**Adjusting the pressure to set the effective electron mass of CO2 (rutile)**

The target is an effective electron mass of 0.79 mₑ for CO2 (rutile), with a tolerance of 0.01 mₑ. We vary the pressure and calculate each setting with MVS in VASP. Before these calculations, the structures were relaxed with a different method, HSE06+D3. We can run the calculation at 0, 1.5, 3 and 6 GPa, and at no other setting.

Our starting point is 3 GPa, which gives 0.75 mₑ. Since the result is too low and the direction is not yet known, a second run follows at 0 GPa, giving 0.70 mₑ. Following a straight line through the last two runs leads to roughly 5.4 GPa. The closest available setting, 6 GPa, yields 0.79 mₑ. This meets the target of 0.79 mₑ within the tolerance, so no further runs are needed.